Screening crystals that contain tellurium for a target minimum direct gap

The target is a minimum direct gap of 2.15 eV within 0.05 eV. Candidates are 8 crystals that contain tellurium, calculated successively with revPBE+D3(BJ) in Quantum ESPRESSO. Before these calculations, each structure was relaxed with PBE+D3(BJ).

The mean atomic mass, already known, is listed for each candidate:

| candidate | mean atomic mass (u) |
|---|---|
| HgPbTe2 (R3m) | 165.7 |
| Bi3SbTe6 (R3m) | 151.4 |
| Bi2Te3 (R-3m) | 160.2 |
| InTe (R3m) | 121.2 |
| Ga4TeSe2S (P3m1) | 74.6 |
| Bi4Te3S3 (R3m) | 131.5 |
| TeO2 (Pbca) | 53.2 |
| ZnBeTeSe (Pmm2) | 70.2 |

For crystals that contain tellurium, earlier results link a higher mean atomic mass mostly to a smaller minimum direct gap. This guides the selection.

1. InTe is tried first, with a minimum direct gap of 0.30 eV.
2. This is too low, so a crystal with a lower mean atomic mass follows: TeO2 (53.2 u), giving 2.13 eV.

This crystal meets the target of 2.15 eV, ending the search after two runs.